## Using the isotropic strain to reach a target band gap for BN (wurtzite)

Suppose we need the band gap of BN (wurtzite) to be 5.2 eV, to within 0.1 eV. At which isotropic strain does that happen? Calculations with PBE in the unnamed plane-wave code can tell us. For this question, the allowed settings are -3.98, 0, +2.46 and +4.82 %. A run at any other setting is not possible.

To begin, a run at -3.98 % yields 5.0 eV.

The first run already used a setting at the end of the range, and its value came out too low. That leaves only the settings on one side of it, so the next run uses 0 %. It gives 5.2 eV.

Here the result matches the target of 5.2 eV within the tolerance, and the search ends.